We run SIESTA 5.4.2 with PBEsol at several values of the strain along [001] under uniaxial stress until the maximum atomic spin moment of Mn2AlSb (P2_1) lies within 0.006 μB of 2.460 μB. A relaxation with PBE precedes these calculations and fixes the structures. Runs are possible only at -1, 0, +1 and +2 %, and the search therefore stays within this set.

Starting at 0 %, we find 2.417 μB. The result falls short of the target. We test +2 % to learn which way the value moves and get 2.475 μB.

The target lies between the results at 0 % and +2 %, so we run next at +1 %, between them. It gives 2.446 μB. No setting meets the tolerance. The results for +1 % and +2 %, which are neighbours, bracket the target of 2.460 μB. We report +1 %, with 2.446 μB, as the closest, and linear interpolation places the target near +1.5 %.